Using LAMMPS and rigid-ion Morse, a series of runs was performed on SnSiO4 (Pmn2_1) to locate the biaxial strain in the (001) plane at which its in-plane stress equals 4.1 GPa within 0.4 GPa. The setting may take the values -1, -0.5, +0.5 and +1 % and no others.

The first run, at -0.5 %, gives -2.0 GPa. So far the value is too low. It is known that more stretching needs more tensile stress. The search therefore continues with +1 %, and the result is 3.9 GPa. The result is within the tolerance, so no further runs are needed. The search required two runs in total.